The question here is which of 11 crystals that contain niobium has a formation energy of −1.641 eV/atom to within 0.100 eV/atom. We calculate the formation energy candidate by candidate with PBE, using SIESTA 5.4.2. The mean atomic mass is already known for every candidate and is listed below.

```
candidate                  mean atomic mass (u)
TaNbW2 (C2/m)                            160.38
LiNbO3 (cubic perovskite)                 29.57
NbV2O6 (P-3m1)                            32.31
Ta5NbP6 (P-6)                             98.62
LiNbO3 (Cmcm)                             29.57
NbV3O8 (Cmmm)                             31.14
Ti5Nb2N7 (C2/m)                           37.37
TaNbP2O10 (Pm)                            35.41
ZrHf2Nb2N5 (Imm2)                         70.41
Nb4CN3 (Pm-3m)                            53.21
Ta3Nb3HgSn (R3)                          142.61
```

In earlier results for crystals that contain niobium, candidates with a higher mean atomic mass mostly also had a higher formation energy, so we let the mean atomic mass steer the search.

Calculating Ta5NbP6 first, we find a formation energy of −0.402 eV/atom. To bring the result down, we pick a crystal with a lower mean atomic mass, namely Ti5Nb2N7 (37.37 u), and obtain −1.734 eV/atom. The result falls within the tolerance, so this is the crystal the search was after.